Using PBEsol in VASP, we look for the biaxial strain in the (0001) plane at which Hf9W4S (P6_3/mmc) reaches a mean nearest-neighbour distance of 2.7061 Å, allowing a deviation of 0.0020 Å. It is worth keeping in mind that the runs are limited to a fixed set of settings, namely -2, -1, 0, +1 and +2 %.

At +2 %, the starting point, the result is 2.7210 Å. Our current result is too high. We know from physics that stretching a crystal usually moves its atoms apart. This points to 0 % as the next setting, and the calculation gives 2.7018 Å. With the target between the values at 0 % and +2 %, the next setting is +1 %, between the two, and the result is 2.7106 Å. The search therefore ends without a setting that reaches the target within the tolerance. The results for 0 % and +1 %, which sit next to each other in the range, bracket the target of 2.7061 Å, but both lie outside the tolerance. The best we can report is 0 %, with 2.7018 Å, and a linear interpolation places the target at roughly +0.5 %.

The runs described above are listed in the next table in the order in which they were made.

<table>
<tr><th>strain (%)</th><th>mean nearest-neighbour distance (Å)</th></tr>
<tr><td>2</td><td>2.7210</td></tr>
<tr><td>0</td><td>2.7018</td></tr>
<tr><td>1</td><td>2.7106</td></tr>
</table>